# Finding the biaxial strain in the (111) plane that gives Cu3AsS4 (P-43m) the wanted mean nearest-neighbour distance

We look for the biaxial strain in the (111) plane that brings the mean nearest-neighbour distance of Cu3AsS4 (P-43m) to 2.2545 Å, to within 0.0010 Å, calculating with PET-MAD-S 1.6 in UPET. Calculations were possible only at -2, -1, 0, +1 and +2 %.

At 0 %, the first calculation gives 2.2752 Å. The value so far is too high. Since stretching a crystal usually moves its atoms apart, the next setting should lie on the side that corrects this, so we try −2 %, which gives 2.2548 Å. The result is within the tolerance, so the search is complete after two runs in total.